Searching crystals of space group P-43m that contain selenium for a given formation energy

There are 8 crystals of space group P-43m that contain selenium to choose from, and the goal is a formation energy of −0.92 eV/atom within 0.03 eV/atom. Candidates are calculated in turn with LDA in GPAW 26.7.0. The mean nearest-neighbour distance of each candidate is already known from earlier calculations:

```
candidate	mean nearest-neighbour distance (Å)
TaCu3Se4	2.366
NbCu3Se4	2.405
Cu3PSe4	2.335
VCu3Se4	2.340
Mg4TeSe3	2.578
Hg4SeS3	2.538
Cu3AsSe4	2.353
Mg3HgSe4	2.551
```

In earlier results for crystals of space group P-43m that contain selenium, the mean nearest-neighbour distance and the formation energy mostly move in opposite directions. A larger mean nearest-neighbour distance therefore points to a lower formation energy, and that guides the choice. The search begins with Cu3AsSe4, which gives −0.12 eV/atom. That is too high, so the next pick has a larger mean nearest-neighbour distance: Mg4TeSe3, with 2.578 Å. It gives −1.12 eV/atom. The straight line through the two most recent results crosses the target at a mean nearest-neighbour distance of about 2.533 Å. Hg4SeS3, at 2.538 Å, is the closest candidate left and gives −0.27 eV/atom. Linearly, the last two results point to a mean nearest-neighbour distance near 2.569 Å. The next candidate is Mg3HgSe4, whose mean nearest-neighbour distance of 2.551 Å is nearest, and it gives −0.98 eV/atom. The closest we got was −0.98 eV/atom for Mg3HgSe4. Based on the computed values and the rule the search followed, the mean nearest-neighbour distance we are looking for should lie between 2.538 Å and 2.551 Å. There is no untried candidate in that range, so the search stops here.